The aim is to find the biaxial strain in the (100) plane at which the band gap of TaAlO4 (Cmmm) reaches 1.95 eV, within 0.01 eV. Calculations with PBEsol in FLEUR answer this. Each crystal structure had first been relaxed using PBE. Each calculation must use one of the settings -1, 0, +1 and +2 %. Settings outside this list are not available.

The initial setting is 0 %. It gives 1.82 eV.

The result lies below the target. To find the direction, a second run follows at -1 %, giving 1.76 eV.

Drawing a straight line through the last two points places the target near +2.2 %. At +2 %, the nearest setting, the result is 1.95 eV.

With this result, the target of 1.95 eV is met within the tolerance. The search is complete.